**Young's modulus among crystals of space group Cm**

Which of these 13 crystals of space group Cm reaches a Young's modulus of 113.93 GPa? A miss of up to 3.00 GPa is allowed. We compute the Young's modulus of one candidate after another, using PET-OMat-S in UPET. Below is the mean nearest-neighbour distance for each candidate. These values come from earlier calculations.

| candidate | mean nearest-neighbour distance (Å) |
|---|---|
| AlCuAg2 | 2.633 |
| Zr2Hf4C5N | 2.307 |
| AlInB6Sb4P4 | 2.069 |
| Al5Sb3AsP | 2.516 |
| Ga3In2SbAs4 | 2.544 |
| MgCd3Se2S2 | 2.567 |
| In5BiSb4 | 2.880 |
| K3Na3Cu6As4 | 2.707 |
| WMoN3F3 | 1.872 |
| SiGe3 | 2.433 |
| Al5As3P2 | 2.423 |
| Au4AsP5 | 2.299 |
| AlGa3Au2P6 | 2.371 |

For crystals of space group Cm, earlier results link mean nearest-neighbour distance and Young's modulus. Where the mean nearest-neighbour distance is larger, the Young's modulus is mostly lower. That steers the search.

1. First up is AlGa3Au2P6, with a result of 68.01 GPa.
2. That is too low. So we pick a crystal with a smaller mean nearest-neighbour distance: Au4AsP5, whose mean nearest-neighbour distance is 2.299 Å. It gives 77.38 GPa.
3. Drawing a straight line through the last two results suggests a mean nearest-neighbour distance of about 2.018 Å. Next is AlInB6Sb4P4, which comes nearest with 2.069 Å. It returns 96.53 GPa.
4. The result is below the target. We move to WMoN3F3, with a smaller mean nearest-neighbour distance of 1.872 Å. Its result is 112.79 GPa.

WMoN3F3 meets the target with 112.79 GPa. The search took four runs.